## Finding a target minimum direct gap among films with (100) faces

In this exercise I search 11 films with (100) faces for a minimum direct gap of 3.19 eV, within 0.10 eV, calculating one candidate at a time with r2SCAN+D4 in the unnamed plane-wave code. The table below lists the mean nearest-neighbour distance of each candidate, taken from earlier calculations.

| candidate | crystal structure | film | mean nearest-neighbour distance (Å) |
|---|---|---|---|
| ThSiO4(100) | I4_1/amd | 10.7 Å | 1.744 |
| Ba2Sr2P2O(100) | I4/mmm | 4.8 Å | 2.776 |
| KAg2AsO4(100) | I-42m | 14.7 Å | 1.969 |
| InAg2BS4(100) | I-4 | 8.3 Å | 2.117 |
| Ga5AsP3N(100) | Imm2 | 3.8 Å | 2.174 |
| Ga2AgAsSe2(100) | I-4m2 | 4.0 Å | 2.374 |
| ZnHgSe2(100) | Pna2_1 | 14.3 Å | 2.465 |
| MgCdHg3S5(100) | Imm2 | 8.3 Å | 2.462 |
| Al2BN3(100) | Cmc2_1 | 8.9 Å | 1.681 |
| LaBiTeO2(100) | I4mm | 6.1 Å | 2.446 |
| Ba2Cu2O3(100) | C2/m | 19.4 Å | 1.981 |

Earlier results for films with (100) faces show that those with a larger mean nearest-neighbour distance mostly have a smaller minimum direct gap. I use this to choose the next candidate. For Ga5AsP3N(100), the first candidate, I get a minimum direct gap of 0.92 eV. This is too low, so I take a crystal with a smaller mean nearest-neighbour distance next: Al2BN3(100), whose mean nearest-neighbour distance is 1.681 Å. It gives 3.21 eV. So this crystal is the one I wanted, and I stop here.